### Elastic constant C13 search among crystals of space group P4/mmm that contain ruthenium

Search among 13 crystals of space group P4/mmm that contain ruthenium for an elastic constant C13 of 113 GPa (tolerance 3 GPa). Each candidate run separately, SevenNet-l3i5 in SevenNet 0.13.0.

Known values of formation energy from previous calculations, per candidate:

| candidate | formation energy (eV/atom) |
|---|---|
| NiPtRu2 | 0.11 |
| KCeRu2O6 | −1.68 |
| BaCaRu2O6 | −1.68 |
| Cr2FeRuN | −0.15 |
| Ba3TaRu2O9 | −2.17 |
| Cr6PdRuN2 | −0.28 |
| Ti2CuRu | −0.45 |
| LiLaRu2O6 | −1.60 |
| Al5Cu3Ru2 | −0.47 |
| NaLaRu2O6 | −1.65 |
| RbLaRu2O6 | −1.65 |
| Co2NiRuSi8 | −0.44 |
| KLaRu2O6 | −1.68 |

For crystals of space group P4/mmm that contain ruthenium, earlier results give a trend: where the formation energy is higher, the elastic constant C13 is mostly higher. The choice of candidates follows this.

Cr2FeRuN first. Result 130 GPa. Above target, so lower formation energy next: Al5Cu3Ru2, formation energy −0.47 eV/atom, gives 113 GPa. That meets the target of 113 GPa, so this crystal is the one looked for. Stopped after two runs.